Progress report: searching crystals that contain gallium for a given volume per atom

Among 17 crystals that contain gallium, I am looking for one with a volume per atom of 19.3 Å³, within 0.7 Å³. I calculate the volume per atom one candidate at a time with PBE in VASP. The mean atomic mass of each candidate is already known and is listed below.

| candidate | structure | mean atomic mass (u) |
|---|---|---|
| AlGa3Bi2Sb2 | C2 | 112 |
| Nb3AlGa2N8 | Pm | 40 |
| YAlGa2N4 | Pm | 39 |
| Zn3Ga2Pt3 | Pm | 115 |
| Ga4In6Sb3AsP6 | Pm | 80 |
| Sc2Ga8Co | P4/mmm | 64 |
| Y4AlGa3N8 | P-4 | 44 |
| Ga4As3F3 | C2 | 56 |
| Mg3Ga9NiSi5 | P-62m | 50 |
| GaIn4Sb2As3 | Cm | 100 |
| AlGaIn2O4 | P-6m2 | 49 |
| ErGaCo | Pnma | 99 |
| AlGa2N3 | R3 | 35 |
| Ga5Sb2As3 | C2 | 82 |
| Ga3AlAs4 | Pm-3m | 67 |
| Al3Ga3Bi2Sb3As | Cm | 96 |
| Ta12GaGe3 | Fm-3 | 154 |

To choose the next candidate, I relied on earlier results for crystals that contain gallium: in these, a higher mean atomic mass mostly comes with a larger volume per atom.

Starting with Ga5Sb2As3, I get 26.1 Å³ for the volume per atom. Above target, so the next candidate is AlGaIn2O4, with a lower mean atomic mass of 49 u. It gives 12.7 Å³. From a linear estimate over the last two runs, the mean atomic mass should be about 65 u. The closest remaining candidate is Sc2Ga8Co at 64 u, which gives 16.8 Å³. A straight line through the last two results puts the target at a mean atomic mass of about 73 u. Of the remaining candidates, Ga3AlAs4 comes nearest (67 u), and it gives 19.4 Å³. This crystal meets the target of 19.3 Å³, and I stopped the search here.